# TiPbS3 (cubic perovskite): finding the pressure that gives a chosen lattice parameter a

For TiPbS3 (cubic perovskite), the lattice parameter a depends on the pressure. Runs with PBEsol in Quantum ESPRESSO are used to find where it equals 4.606 Å, within 0.005 Å. The available runs are limited to 0, 1.5, 3 and 6 GPa.

The first run, at 0 GPa, gives 4.701 Å.
At this stage the value is too high. Because pressure usually shortens the lattice parameters, the search moves to 1.5 GPa. The result is 4.675 Å.
By a linear estimate, the target lies at about 5.5 GPa. The closest setting we can use is 6 GPa, which gives 4.607 Å.
The result falls within the tolerance around the target. The search is complete after three runs.